Using PBE in Quantum ESPRESSO, we search for the biaxial strain in the (111) plane at which Ga8AsP7 (F-43m) has a band gap of 1.068 eV, to within 0.020 eV. Calculations are available only at 0, +0.75, +1.5 and +2.25 %.

Starting at 0 %, we obtain 1.335 eV.

The first run sat at the edge of the available settings and exceeded the target. The search therefore moved inward to +1.5 %, where the result was 1.061 eV.

This result lies within the tolerance, which ends the search after two runs.

Between the runs, interpolation gives about +1.462 % for a value of exactly 1.068 eV.